Finding the biaxial strain in its plane that gives BiSbTe3 (single layer) a set electron affinity

The question is which biaxial strain in its plane brings the electron affinity of BiSbTe3 (single layer) to 3.93 eV, within 0.02 eV. Each run uses PBE+D3 in CP2K. Runs can be made at -0.75, 0, +0.75 and +1.5 % and at no other settings.

At -0.75 %, the result is 3.56 eV. The first run sat at the edge of the settings and fell short. Only one side is left to try. 0 % comes next and yields 3.69 eV.

A linear estimate from the last two runs puts the target near +1.38 %. The closest setting, +1.5 %, yields 3.92 eV. That is close enough to 3.93 eV, within tolerance, so no further run is made.